Search of films that contain tantalum for a given surface energy

Which of 17 films that contain tantalum has a surface energy of 2.9 J/m², within 0.1 J/m²? Candidates are calculated one by one with PBE in Quantum ESPRESSO.

For each candidate, mean nearest-neighbour distance is already known from earlier calculations:

| candidate | crystal structure | film | mean nearest-neighbour distance (Å) |
|---|---|---|---|
| ScTaO4(001) | P2/c | 5.2 Å | 1.91 |
| TaNbRu2(110) | P4/mmm | 8.7 Å | 2.65 |
| Ta2NbGe6(001) | C222 | 20.4 Å | 2.64 |
| TaSi2BiO8(100) | I-4m2 | 6.9 Å | 1.73 |
| TaW(110) | CsCl type | 11.5 Å | 2.77 |
| Ta2RuRe(110) | Heusler | 4.5 Å | 2.61 |
| Ta2NbSi3Ge3(001) | C2 | 6.7 Å | 2.63 |
| LiTaO3(11-20) | R-3 | 7.9 Å | 1.92 |
| HfTa2V2C5(010) | Imm2 | 6.6 Å | 2.12 |
| Ba2TaBiO6(010) | C2/m | 12.2 Å | 2.14 |
| TiTaSiGe(010) | Cm | 3.6 Å | 2.57 |
| TaAsP(110) | C2/m | 12.3 Å | 2.55 |
| TaC(11-20) | P6_3/mmc | 5.6 Å | 2.09 |
| Ta4NiRu(100) | I422 | 12.5 Å | 2.59 |
| TaAl(11-20) | R-3m | 5.8 Å | 2.75 |
| TaNbCN(11-20) | R3m | 9.5 Å | 2.11 |
| TaNbO5(010) | Cm | 5.8 Å | 1.87 |

For films that contain tantalum, a larger mean nearest-neighbour distance has mostly gone with a higher surface energy in earlier results. That trend steers the selection.

Run 1, ScTaO4(001): 1.1 J/m².

This lies below the target. A crystal with a larger mean nearest-neighbour distance is tried next: TaAl(11-20), at 2.75 Å. The result is 1.8 J/m².

The result is below target, so TaW(110), with a larger mean nearest-neighbour distance of 2.77 Å, is next. It gives 2.9 J/m².

Target met. This crystal ends the search after three runs.